**Tuning the minimum direct gap of Li2WSnO6 (P4/m) by pressure**

At which pressure does Li2WSnO6 (P4/m) reach a minimum direct gap of 2.54 eV, within 0.01 eV? We answer this with PBEsol calculations in the unnamed code. We can run at 0, 2.5, 5 and 10 GPa only.

We start at 0 GPa and obtain 2.51 eV. Because the first run already sat at one end of the range and came out too low, the search can only move to one side. With 5 GPa, the result is 2.59 eV. Next, a linear estimate: about 1.9 GPa. The nearest available setting is 2.5 GPa, and it gives 2.55 eV. This lies within the tolerance of the target, so the search ends after three runs.